Searching crystals of space group Ama2 for a wanted density

Here we search among 11 crystals of space group Ama2 for one with a density of 6.236 g/cm³, within 0.300 g/cm³. Each candidate is calculated in turn with PBEsol in VASP 6.6.1. For every candidate we already know the mean atomic mass, given in the following table.

```
candidate   mean atomic mass (u)
MgAg2GeTe4                 102.9
Ta2PtW                     185.2
Cu2HgSnTe4                 119.6
AuPd2Sn                    132.1
Ga2HgS4                     66.9
ZnCu2PbS4                   66.0
MgAg2SiTe4                  97.3
In2CuAgS4                   66.2
Ag2AuSn                    132.9
MgAg2SnTe4                 108.6
Sn2PClO4                    46.0
```

Earlier results for crystals of space group Ama2 show that those with a higher mean atomic mass mostly have a higher density, and we use this to guide the choice. Our first choice is MgAg2SiTe4. Its density is 5.290 g/cm³. Too low, so we move to a higher mean atomic mass and try MgAg2GeTe4 (102.9 u). Its result is 5.498 g/cm³. To bring the result up, we choose MgAg2SnTe4, whose mean atomic mass is higher at 108.6 u. The calculation gives 5.523 g/cm³. Since this falls short, the next candidate should have a higher mean atomic mass. We take Cu2HgSnTe4, with 119.6 u, and get 6.736 g/cm³. After four runs, the search stops without finding the crystal. The rule behind the search places its mean atomic mass between 108.6 u and 119.6 u, and no candidate left untried has a value there. The nearest we came was Cu2HgSnTe4, with 6.736 g/cm³.